Tuning the lattice parameter a of BaSi2 (CdI2 type) by means of the share of Ba replaced by Sc

For BaSi2 (CdI2 type), we look for the share of Ba replaced by Sc giving a lattice parameter a of 4.032 Å, accepting results within 0.003 Å. The calculations use r2SCAN+SOC in the unnamed code. Calculations can be carried out only at 0, 11.11, 16.67 and 25 %, so any answer is restricted to these settings.

We start at 25 %, which gives 4.005 Å.

With the first run at the limit of the range giving too low a value, the remaining settings all lie on one side of it. Of these, 11.11 % is taken next. The result is 4.033 Å. As this falls within the tolerance, the search is complete after two runs.